Target: a minimum direct gap of 0.23 eV for Ga4As3P (Amm2), within 0.01 eV. Variable: strain along [100] under uniaxial stress. Method: PBEsol in GPAW 26.7.0. The geometries had been relaxed with PBE before the present calculations. Runs are possible only at the following settings: 0, +1.2, +2.4 and +3.6 %.

The first run, at +2.4 %, gives 0.28 eV. Above target. To find the direction, the next run is made at +3.6 %, which gives 0.23 eV. That lies within the tolerance, so no further run is needed. Total: two runs.